For GaInCuO4 (R3m), we seek the strain along [11-20] under uniaxial stress giving a transverse strain of −0.634 %, with a tolerance of 0.060 %, from PBE calculations carried out in VASP. Calculations are available only at -1.5, -0.75, +0.75 and +1.5 %.

The first run, at −0.75 %, gives 0.295 %.

It is known that a crystal that is stretched in one direction usually shrinks across it. As the result was too high, the search moved to +1.5 % and obtained −0.626 %. The target of −0.634 % is thus met within the tolerance, and the search stops here.